The aim is to set the strain along [100] under uniaxial stress so that Nb2AlCoS2 (Pm) reaches a volume per atom of 15.422 Å³, to within 0.006 Å³. Calculations with PET-OMat-S in UPET are used for this. The available settings are -1.5, -1, -0.5 and 0 %. No others can be run.

To begin, we take 0 %. This yields 15.461 Å³. The current value is too high. It is known that stretching a crystal usually gives it more volume. This points towards -1 %, which gives 15.381 Å³.

A linear estimate from the last two points puts the target near -0.49 %. We run at -0.5 %, the closest setting on offer, and get 15.422 Å³. That lies within the tolerance. The search is complete after three runs.